# Search among crystals of space group P-4m2 that contain arsenic for a given maximum zone-centre phonon frequency without LO shift

This search covers 13 crystals of space group P-4m2 that contain arsenic, and the aim is a maximum zone-centre phonon frequency without LO shift of 556 cm⁻¹ within 10 cm⁻¹. Candidates are calculated one by one with PBE in VASP. The table below lists the mean nearest-neighbour distance for each candidate, taken from earlier calculations.

| candidate | mean nearest-neighbour distance (Å) |
|---|---|
| GaInAsP | 2.50 |
| ZnSnAs2 | 2.53 |
| B2AsN | 1.79 |
| InBAs2 | 2.30 |
| GaAl3As4 | 2.48 |
| Ga2BiAs | 2.60 |
| Sb2AsN | 2.43 |
| Sb2AsP | 2.71 |
| AlInAs2 | 2.54 |
| Al3Sb2As | 2.61 |
| Al3BAs4 | 2.37 |
| Al3InAs4 | 2.51 |
| GaIn3Bi2As2 | 2.74 |

For crystals of space group P-4m2 that contain arsenic, earlier results point to a link: a larger mean nearest-neighbour distance usually comes with a lower maximum zone-centre phonon frequency without LO shift. The search uses this as a guide.

First in line is Sb2AsN, whose maximum zone-centre phonon frequency without LO shift is 300 cm⁻¹. The value lies below the target, so the search turns to a smaller mean nearest-neighbour distance and takes InBAs2, at 2.30 Å. This gives 558 cm⁻¹. With this result, the crystal sought has been found.